Problem: at which biaxial strain in the (110) plane does the band gap of PbTiO3 (I4/m) reach 2.21 eV, within 0.01 eV? We answer this with PBEsol calculations in VASP 6.6.1. Calculations are available only at the following settings: -1, 0, +1 and +2 %.

We begin at +2 % and obtain 2.11 eV.

Since the opening run sat at an end of the available settings and fell short of the target, the search can move in one direction only. The next candidate is +1 %, which yields 2.14 eV.

Next, a straight line through the two latest points suggests about −1.3 %. The nearest available choice, −1 %, yields 2.21 eV.

Since this result is within the tolerance of the target, no further run is needed.